We are looking among 13 crystals that contain arsenic for one with a density of 4.66 g/cm³, give or take 0.10 g/cm³. Candidates are calculated one by one with PBE in VASP. The table gives the mean atomic mass of each candidate, which is known in advance.

| candidate | mean atomic mass (u) |
|---|---|
| BAs (I4/mcm) | 42.9 |
| HoPdAs3 (cubic perovskite) | 99.2 |
| ScAsSe4 (Cmmm) | 72.6 |
| GaAlAs2 (P-4m2) | 61.6 |
| GaAs4 (P6/mmm) | 73.9 |
| AlAs5 (P4/mmm) | 66.9 |
| In5Sb2As3 (Pm) | 104.2 |
| Ta2As3 (P-3m1) | 117.3 |
| Si6As (P-3m1) | 34.8 |
| Al3InAs4 (P-43m) | 61.9 |
| GaAs2 (P4/mmm) | 73.2 |
| HfGa2As2 (P-6m2) | 93.6 |
| B3As5 (Pm-3m) | 50.9 |

Among crystals that contain arsenic, those with a higher mean atomic mass mostly have a higher density as well, judging by earlier results. That shapes which candidate we try.

The first candidate is HoPdAs3, and its density comes out at 6.95 g/cm³. Too high. Next is AlAs5, whose mean atomic mass is lower at 66.9 u, and it gives 4.15 g/cm³. Linear estimate from the last two results: a mean atomic mass of about 72.8 u. Among the candidates left, ScAsSe4 is closest (72.6 u) and gives 4.71 g/cm³. This is the crystal we were looking for, so the search stops after three runs.